We sought, among 10 crystals of space group Pmm2, a crystal with an effective electron mass of 0.952 mₑ to within 0.030 mₑ. Candidates were calculated one after another with r2SCAN using VASP. Prior to these calculations, the geometries were relaxed with PBE. Earlier calculations provide the band gap for all candidates, as summarised below.

| candidate | band gap (eV) |
|---|---|
| Al3Ga3AsP5 | 1.7 |
| ZrTiGe2O6 | 1.9 |
| Cd2Hg2SeS3 | 0.3 |
| Sc5In3N8 | 1.3 |
| KHf2BiO6 | 3.6 |
| SrSn2PbO6 | 1.7 |
| NaLaZr2O6 | 4.0 |
| CaSn2PbO6 | 1.8 |
| TaPb2BiO6 | 1.8 |
| BaSrHfTiO6 | 2.9 |

Earlier results establish a tendency within crystals of space group Pmm2: those with a larger band gap mostly have a larger effective electron mass. The candidates were chosen with this in mind.

For CaSn2PbO6, the first candidate, the calculation yields 0.265 mₑ.

As the result falls short of the target, we turned to a crystal with a larger band gap, namely NaLaZr2O6 (4.0 eV), which yields 0.946 mₑ.

This crystal thus satisfies the target of 0.952 mₑ within the tolerance and is the one sought.